The question here is which share of Mo replaced by W gives MoS2 (R3m) a volume per atom of 17.165 Å³, within 0.009 Å³. We calculate the volume per atom with PBE+D3(BJ), using GPAW 26.7.0. Only the settings 0, 33.3, 66.7 and 100 % are open to us for calculations.

The search starts at 100 %, where the result is 17.348 Å³. I start at one end of the range, and the result is too high. This leaves settings on one side only. With 66.7 %, the value becomes 17.294 Å³.

We are moving the right way but have not yet reached the target, so we continue to 0 % and obtain 17.161 Å³. This lies within the tolerance of the target, so the search ends after three runs.